### Finding the thickness of a film with (11-20) faces that gives MgGeN2 (P3m1) a chosen ionisation energy

In this part I wanted to find out at which thickness of a film with (11-20) faces the ionisation energy of MgGeN2 (P3m1) reaches 5.191 eV, within 0.020 eV. To answer this I ran calculations with r2SCAN+D3(BJ) in the unnamed code. The settings available to me were 4.9, 6.5, 8.1 and 9.7 Å, and no others.

At 8.1 Å, where I began, the value came out as 5.046 eV. The first result was too low. To see which direction would bring it up, I also calculated at 6.5 Å and got 5.205 eV. The result is within the tolerance, which ended the search after two runs.